Lattice parameter a of LiCl (rock salt) as a function of share of Cl replaced by Br

We asked at which share of Cl replaced by Br the lattice parameter a of LiCl (rock salt) reaches 5.3615 Å, to within 0.0200 Å, and answered this with PBE calculations in CP2K. Runs could be performed only at 0, 25, 50, 75 and 100 %.

The first run, at 25 %, gives 5.2659 Å. The value is below the target. Since one run alone cannot tell us which way to go, we tried 75 % next and obtained 5.4482 Å. The linear estimate based on the last two runs is about 51 %. At 50 %, the nearest setting available, the result is 5.3606 Å. This is within the tolerance of the target, and the search ends here.

Each run mentioned in the text appears in the table below, arranged in the order of calculation.

```
share replaced (%)	a (Å)
25	5.2659
75	5.4482
50	5.3606
```